Here we search for the strain along [111] under uniaxial stress that gives InTe (rock salt) a mean nearest-neighbour distance of 3.123 Å, within 0.001 Å. Each run is a calculation with r2SCAN-L in VASP. One practical point before we go on: calculations can be done only at -2.4, -1.2, 0, +1.2 and +2.4 %.

For a start, we try 0 %, which gives 3.130 Å.

The current result is too high. We can use what we know, namely that stretching a crystal usually moves its atoms apart, to pick −1.2 % as the next setting. It gives 3.127 Å.

The linear estimate from the last two runs is about −2.8 %. The closest setting we can use is −2.4 %, which gives 3.123 Å.

That is close enough to the target of 3.123 Å, so the search stops here after three runs.